Target: a minimum direct gap of 2.94 eV within 0.10 eV, among 11 crystals of space group P2_1. Each candidate is calculated in turn with PBE in VASP. The table lists the formation energy of each candidate, as obtained in earlier calculations.

| candidate | formation energy (eV/atom) |
|---|---|
| ZnTl2I4 | -0.7618 |
| ZrSnO4 | -2.2646 |
| RbBiP2Se6 | -0.4149 |
| CoAsP | -0.3957 |
| Ru4Si3Ge | -0.5267 |
| CsBiP2Se6 | -0.4264 |
| ZnTl2Cl4 | -1.1324 |
| ZnTl2Br4 | -0.9877 |
| Ru2Sb2TeS | -0.3187 |
| HfSiN2O | -1.8281 |
| HfTiO4 | -3.2649 |

The choice is guided by earlier results for crystals of space group P2_1: where the formation energy is higher, the minimum direct gap is mostly smaller.

ZnTl2Br4 comes first and gives 3.57 eV. The result is too high, so Ru4Si3Ge follows, with a higher formation energy of -0.5267 eV/atom. It yields 0.25 eV. The last two results, joined by a straight line, reach the target at a formation energy of about -0.9002 eV/atom. Of the remaining crystals, ZnTl2I4 with -0.7618 eV/atom is closest. It gives 3.04 eV. The value falls inside the tolerance, so the search stops with this crystal.